At which biaxial strain in the (0001) plane does the mean nearest-neighbour distance of K2TaNbO6 (R3m) come to 2.0961 Å? The answer is found by calculations with PBE in VASP. A deviation of up to 0.0004 Å is accepted. The available settings are limited to 0, +0.75, +1.5 and +2.25 %.

At 0 %, the first run gives 2.0993 Å.

The first run used the setting at one end of the range, and its value is too high. Only settings on one side of it remain. The next run uses +1.5 %. It gives 2.0934 Å.

Fitting a straight line to the last two runs gives an estimate of +0.81 %. The run is made at +0.75 %, the nearest available setting. The result is 2.0963 Å.

This value lies within the tolerance. The search is complete after three runs.